The search covers 8 films with (11-20) faces that contain chlorine, with an electron affinity of 3.444 eV, within 0.060 eV, as the aim. One candidate at a time is calculated with HSE06 in VASP. The geometries come from an earlier relaxation with PBEsol.

The table below lists the band gap of every candidate, taken from earlier calculations.

```
candidate        crystal structure    film  band gap (eV)
LiCuBrCl(11-20)               P3m1   9.7 Å            3.9
Tl2BrCl(11-20)                R-3m   4.5 Å            4.5
Cd2AsCl(11-20)                P3m1   4.4 Å            2.6
Cd2PCl(11-20)                 P3m1   8.6 Å            1.7
Li2BrCl(11-20)                P3m1  12.0 Å            6.5
LiAgCl2(11-20)                 R3m   4.0 Å            4.8
Mg2AsCl(11-20)                 R3m   4.4 Å            2.4
CuCl(11-20)               wurtzite   3.7 Å            3.3
```

The choice is guided by earlier results for films with (11-20) faces that contain chlorine, in which the electron affinity is mostly smaller where the band gap is larger.

The first candidate is LiCuBrCl(11-20), with an electron affinity of 2.528 eV. Since the result is too low, Mg2AsCl(11-20) is taken next, with its smaller band gap of 2.4 eV. It gives 3.420 eV. With this value inside the tolerance, the search is complete after two runs.